At which biaxial strain in the (100) plane does the volume per atom of Si2GeO6 (C222) come to 14.66 Å³, within 0.03 Å³? The question is addressed by calculations with r2SCAN, carried out in the unnamed code. Calculations are available only at 0, +1.2, +2.4 and +3.6 %, so the question can be answered only for these settings.

A first calculation is made at 0 % and gives 14.48 Å³.

It is known that stretching a crystal usually gives it more volume. With the current value too low, the search therefore continues at +1.2 %, where the result is 14.66 Å³.

That value is acceptable, and the search is complete.